**Finding the pressure that gives NaCrSe2 (C2/m) the wanted volume per atom**

At which pressure does the volume per atom of NaCrSe2 (C2/m) reach 20.2 Å³, within 0.1 Å³? I answer this question with PBE calculations in Quantum ESPRESSO 7.5. I can only run the calculation at the following settings: 0, 1, 2 and 3 GPa.

My first run is at 0 GPa. The result is 21.0 Å³. My result is too high at this point. Since pressure lowers the volume per atom, the next setting should be 1 GPa. It gives 20.6 Å³. From the last two runs, a straight line suggests about 2.0 GPa. I take 2 GPa, the nearest available setting, which gives 20.2 Å³. The result is close enough to the target, so I end the search after three runs.